# Locating the share of Ba replaced by Sr at which BaS (rock salt) reaches a target density

Calculations with PET-OMAD-S in UPET 0.3.1 determine at which share of Ba replaced by Sr the density of BaS (rock salt) comes to 3.737 g/cm³ within 0.030 g/cm³. The available settings are limited to 0, 25, 75 and 100 %.

At 75 %, the first calculation yields 3.902 g/cm³. This is too high, and a single run does not show which way to go, so we add a run at 0 %. It gives 4.403 g/cm³. A linear estimate from the last two runs places the target near 100 %. We run the closest available setting, 100 %, and obtain 3.737 g/cm³. This value is within the tolerance, which ends the search.